Calculations with PBEsol in GPAW are made for one candidate after another, to find which of 9 crystals of space group P4mm has a Fermi velocity of 3.817 ×10⁵ m/s within 0.050 ×10⁵ m/s.

The table below lists the volume per atom for each candidate, taken from earlier calculations.

\begin{tabular}{lr}
\hline
candidate & volume per atom (Å³) \\
\hline
ZnAlIn & 19.7 \\
ZrTaZnPt & 17.0 \\
TiNbCu2 & 14.3 \\
Cu2PtRh & 13.0 \\
TiTaNb2 & 17.2 \\
HfTaZnPt & 16.8 \\
Ti2AlCu & 14.9 \\
TiCu2W & 13.7 \\
TiTaZnPt & 15.6 \\
\hline
\end{tabular}

Within crystals of space group P4mm, earlier data show that crystals with a larger volume per atom mostly also have a higher Fermi velocity. This is used to direct the search.

1. The first candidate is ZrTaZnPt, whose Fermi velocity comes out as 3.750 ×10⁵ m/s.
2. This is too low, so a crystal with a larger volume per atom is taken next: TiTaNb2, whose volume per atom is 17.2 Å³. It gives 3.832 ×10⁵ m/s.

With the target at 3.817 ×10⁵ m/s, this result is close enough, and the search concludes with this crystal.